Which of 10 films that contain oxygen has an ionisation energy of 9.04 eV, within 0.20 eV? The ionisation energy is calculated with HISS in the unnamed plane-wave code for one candidate at a time. Relaxation of the crystal structures had been done with HSE06 before the present calculations. The band gap of every candidate is known from previous calculations and is collected in the following table.

```
candidate      crystal structure    film  band gap (eV)
NiMoO4(110)                 Cmcm   9.4 Å           3.89
CuScO2(11-20)               R-3m   4.8 Å           3.83
CaMoO4(101)               I4_1/a   9.5 Å           6.12
MgTiO3(11-20)                R3c  10.1 Å           5.33
BeO(101)                P4_2/mnm   9.3 Å           8.00
Zn2GaNO2(100)             Cmc2_1  14.4 Å           3.59
Mg2V2O7(110)                C2/m   5.0 Å           5.32
Sr2TiO4(100)              I4/mmm   9.7 Å           4.02
TiZnO3(10-11)                R-3  16.7 Å           5.41
TeO2(100)             P2_12_12_1  10.7 Å           4.51
```

Since earlier results for films that contain oxygen mostly pair a larger band gap with a higher ionisation energy, the candidates are chosen accordingly.

The search starts with Zn2GaNO2(100), which gives 6.75 eV. Too low a result calls for a larger band gap. The choice falls on TiZnO3(10-11), whose band gap is 5.41 eV, and it gives 8.38 eV. A linear estimate from the last two results places the target near a band gap of 6.15 eV. The closest remaining candidate is CaMoO4(101), at 6.12 eV, which yields 7.92 eV. With CaMoO4(101), the value moved away from the target instead of toward it. Evidently the band gap is not the only factor, and the search goes on. To raise the value, a crystal with a larger band gap is needed. BeO(101), with 8.00 eV, gives 9.09 eV. The result agrees with 9.04 eV within the tolerance, which identifies this crystal as the one sought.